## Candidate selection for a required minimum direct gap among crystals of space group R3m

The task is to find which of 11 crystals of space group R3m has a minimum direct gap of 0.57 eV, to within 0.04 eV. The minimum direct gap is calculated for one candidate at a time with PBE in SIESTA 5.4.2. All structures were first relaxed at the PBEsol level. Each candidate's mean atomic mass is known in advance, as shown here.

| candidate | mean atomic mass (u) |
|---|---|
| Zn3In2O6 | 47.43 |
| Sc2Zn2CdO6 | 39.01 |
| Y3Sc3InN7 | 43.89 |
| Zn2Ga2CdO6 | 43.51 |
| Y2ScGaN4 | 43.56 |
| ZnBe3Se2S2 | 39.31 |
| Cd5Te4Se | 115.14 |
| Zn2TeS | 72.60 |
| Zn3AlInO6 | 39.45 |
| Y2ScInN4 | 49.20 |
| Y2ScAlN4 | 38.22 |

For crystals of space group R3m, previous results indicate that the minimum direct gap is mostly smaller where the mean atomic mass is higher. The choice of the next candidate follows this trend. The first calculation, for Y2ScAlN4, yields 1.12 eV. The value exceeds the target. We therefore moved to Y2ScInN4, whose mean atomic mass is higher at 49.20 u, and obtained 1.49 eV. The result for Y2ScInN4 moved away from the target, contrary to the rule of thumb, so the mean atomic mass is not the only factor at work. Being too high, this points towards a higher mean atomic mass. The candidate Zn2TeS, with a mean atomic mass of 72.60 u, gives 0.57 eV. This is the crystal sought, and the search ends after three runs.